# Finding a target density among crystals of three elements

A density of 15.1 g/cm³, within 0.4 g/cm³, is looked for among 13 crystals of three elements. Candidates are calculated singly with PET-OMAD-S in UPET.

The table below gives the known mean atomic mass of every candidate.

```
candidate  structure  mean atomic mass (u)
TiNbC2          P2/m                    41
ScTa3Re2        Imm2                   160
SnSiO4        I4_1md                    35
Al3NiCu         P3m1                    41
Nb3InN4        Pm-3m                    56
CaCdPb         P-62m                   120
AlIn3P4        P-4m2                    62
Ta2Si3Ge        Amm2                    86
LiMg2Pd      Heusler                    40
HfPbO3          I4/m                    87
Hf2TlC      P6_3/mmc                   143
HfPtSi2       Pmn2_1                   107
Hg4SeS3        P-43m                   122
```

Previous calculations on crystals of three elements mostly show a higher density for those with a higher mean atomic mass. The search was guided accordingly. The first candidate is TiNbC2, for which 6.5 g/cm³ is obtained. The result is below the target. ScTa3Re2, whose mean atomic mass is higher (160 u), is calculated next, and 15.0 g/cm³ is obtained. The search is complete at this point. The crystal sought is this one, found after two runs.